At which share of Ni replaced by Ag does the lattice parameter a of AlNi (CsCl type) reach 3.243 Å, within 0.020 Å? Calculations with HSE03 in the unnamed plane-wave code answer this. No setting other than 0, 25, 50, 87.5 and 100 % can be run.

The run at 25 % comes first and gives 2.954 Å. That is too low, and one run does not show which way to go, so a second run follows at 87.5 %. It gives 3.177 Å. Still short of the target after the last step, we go further to 100 %, which yields 3.232 Å. The result is within tolerance, which ends the search after three runs.